Finding the pressure that gives Si3GeO8 (Immm) a chosen minimum direct gap

Let me now determine at which pressure the minimum direct gap of Si3GeO8 (Immm) equals 4.08 eV to within 0.02 eV. I calculate it with PBEsol, running the unnamed code. I can only run the calculation at 0, 2, 4, 6 and 8 GPa, so I will restrict the search to these settings.

My first calculation is at 8 GPa. It gives 4.15 eV.

My first run used a setting at one end of the range, and the value came out too high. That leaves settings on one side only, so I try 4 GPa next, which gives 3.99 eV.

A straight line through the last two runs reaches the target at about 6.2 GPa. The nearest setting available is 6 GPa, which gives 4.07 eV.

This is near enough to 4.08 eV, and the search is finished.